Here the task is to find, among 8 crystals of space group Pmmm that contain nitrogen, a crystal with a formation energy of -1.84 eV/atom, within 0.03 eV/atom. The formation energy is calculated in CP2K 2026.2 with PBEsol, candidate by candidate.

Below, each candidate is listed with its mean atomic mass, which is already known.

| candidate | mean atomic mass (u) |
|---|---|
| Y3Sc4InN8 | 42 |
| ZrNb7N8 | 53 |
| Y3Sc4AlN8 | 37 |
| TiNb7N8 | 51 |
| Y3Sc4GaN8 | 39 |
| ScInN2 | 47 |
| Nb2CN | 53 |
| Nb7MoN8 | 54 |

Previous results for crystals of space group Pmmm that contain nitrogen show mean atomic mass and formation energy rising mostly together, those with a higher mean atomic mass having a higher formation energy. This guides the selection. The search starts with ScInN2, which gives -0.98 eV/atom. Since the value is too high, Y3Sc4AlN8 is chosen next for its lower mean atomic mass of 37 u. It yields -1.86 eV/atom. This crystal is therefore the one sought, and the search ends.